### Search for the pressure that gives ZnSiN2 (P3m1) a target lattice parameter c

The pressure is to be found at which ZnSiN2 (P3m1) has a lattice parameter c of 5.142 Å, within 0.002 Å. Calculations are done with LDA in CP2K. No settings other than 0, 1.5, 3 and 4.5 GPa are available for runs.

A first run at 0 GPa gives 5.174 Å. So far the result is too high. It is known that pressure usually shortens the lattice parameters. The next setting was therefore 1.5 GPa, which gave 5.163 Å. The last two runs, joined by a straight line, point to about 4.4 GPa. At 4.5 GPa, the nearest available, 5.142 Å is obtained. This is within the tolerance of the target, and the search ends.